## Tuning the mean nearest-neighbour distance of MgF2 (rutile) by biaxial strain in the (110) plane

At which biaxial strain in the (110) plane does the mean nearest-neighbour distance of MgF2 (rutile) reach 1.978 Å, within 0.002 Å? We answered this with calculations using LDA in CP2K 2026.2. The available runs are restricted to 0, +1, +2 and +3 %, and intermediate settings were not computed.

We started at 0 %, which gives 1.965 Å. The value so far is too low, and since stretching a crystal usually moves its atoms apart, the next run moved to +2 %, which gave 1.984 Å. From a straight line through the two latest points, the target should lie at about +1.4 %. The closest setting, +1 %, gives 1.975 Å. No setting meets the tolerance. The target of 1.978 Å lies between the results at the neighbouring settings +1 % and +2 %, but neither is close enough. The nearest is +1 %, with 1.975 Å, and a straight line between the two results reaches the target at about +1.3 %.